The task was to find which of 13 crystals that contain cobalt had a density of 13.4 g/cm³, within 0.3 g/cm³. The density was calculated with PET-OMat-S in UPET 0.3.1 for one candidate at a time. The following table lists the candidates with their mean atomic mass, which did not need to be calculated.

```
candidate    structure  mean atomic mass (u)
CoSi          P6_3/mmc                    44
MnFe4Co2Ni3       P4mm                    57
CoNi2Cu           P3m1                    60
Co2RhRu           Cmmm                    80
MnCo4Ni3         P-4m2                    58
MnFeCoNi5       P4/mmm                    58
FeCoPt            I4mm                   103
Ba2MnCoO5       P4/mmm                    52
Co3IrRu3          P3m1                    96
MnCo2RuSn2       P-3m1                    85
Co2NiRuSi8      P4/mmm                    42
MnFeCo2Ni4        Pmm2                    58
V3Co4NiSi4          Pm                    47
```

The choice was guided by earlier results for crystals that contain cobalt, in which a higher mean atomic mass was mostly found together with a higher density.

1. For the first candidate, MnFeCoNi5, the density was 8.7 g/cm³.
2. Because the result was too low, the search turned to a higher mean atomic mass. Co3IrRu3, with a mean atomic mass of 96 u, gave 12.4 g/cm³.
3. The value was too low. The next candidate therefore had a higher mean atomic mass: FeCoPt, with 103 u, which gave 13.2 g/cm³.

This was the crystal that was being looked for, so the search ended.